Finding the biaxial strain in the (11-20) plane that gives Ru (hcp) the wanted volume per atom

The question here is at which biaxial strain in the (11-20) plane the volume per atom of Ru (hcp) reaches 13.061 Å³, within 0.030 Å³. I answer it with calculations using WC in SIESTA 5.4.2. The setup allows runs at -3.6, -2.4, -1.2 and 0 %, with no settings in between or beyond these.

The first run, at -3.6 %, gives 12.888 Å³. The value so far is too low. Since stretching a crystal usually gives it more volume, the next run moves to -1.2 %, which gives 13.261 Å³. A linear estimate from the last two points puts the target near -2.5 %. I run at -2.4 %, the closest setting, and get 13.062 Å³. That is close enough to the target of 13.061 Å³, and the search stops after three runs.